Which of these 12 crystals that contain mercury comes to a density of 5.97 g/cm³ within 0.10 g/cm³? Candidates are taken one at a time, with PET-MAD-S 1.6 calculations in UPET. For guidance, the known mean atomic mass of each candidate:

| candidate | mean atomic mass (u) |
|---|---|
| YHg2 (P6/mmm) | 163.4 |
| Hg3Pb2Te4Se (Imm2) | 160.6 |
| ZnHgTeS (R3m) | 106.4 |
| AuHgSn8 (C222) | 134.7 |
| Cd2HgTe2S (Imm2) | 118.8 |
| Mg2Hg2Te3S (Pmm2) | 108.1 |
| LiHg (R-3m) | 103.8 |
| Zn2Hg2Te2SeS (Pm) | 112.3 |
| Mg2Cd2HgS5 (R3m) | 63.4 |
| Mg2ZnCd2HgTe6 (C2) | 108.8 |
| Cu2HgSiSe3S (Cm) | 78.1 |
| Sc2Hg3Sb4 (P-43m) | 131.0 |

The choice is steered by earlier results for crystals that contain mercury, in which mean atomic mass and density mostly rise together, a higher mean atomic mass going with a higher density.

We begin with Sc2Hg3Sb4. Its density is calculated as 6.72 g/cm³. That is too high, so a crystal with a lower mean atomic mass is next: Cd2HgTe2S, whose mean atomic mass is 118.8 u. It gives 6.19 g/cm³. Linear estimate from the last two results: a mean atomic mass of about 113.7 u. The closest remaining candidate is Zn2Hg2Te2SeS, at 112.3 u, which gives 6.68 g/cm³. Zn2Hg2Te2SeS went the wrong way, contrary to the rule of thumb. Clearly mean atomic mass does not settle the matter on its own, and we carry on. As the result is above the target, the next candidate should have a lower mean atomic mass. LiHg, at 103.8 u, comes out at 8.80 g/cm³. Against expectation, LiHg lands further from the target. Mean atomic mass is evidently not the only factor, and the search continues. Since that is too high, Mg2Cd2HgS5 is run next for its lower mean atomic mass (63.4 u). It gives 4.31 g/cm³. On a straight line through the last two results, the target would lie at a mean atomic mass of roughly 78.3 u. Among the remaining candidates Cu2HgSiSe3S comes closest, with 78.1 u. It gives 5.98 g/cm³. This crystal is the one sought, and the search ends.